We sought the share of Si replaced by Sb at which the lattice parameter c of Si4C (I-4m2) reaches 25.222 Å, within 0.020 Å, using LDA calculations in CP2K 2026.2. Runs can be performed at 0, 2.5, 6.25 and 12.5 %, and at no other setting.

The first run, at 12.5 %, gave 25.638 Å. Starting at the limit of the range, the first run gave too high a value. The remaining settings all lie on one side of it. Of these, 6.25 % comes next. Its run gives 25.471 Å. The last step went the right way but not far enough, so the next run was at 0 %, further on. It gave 25.211 Å. This meets the tolerance. In total, the search required three runs.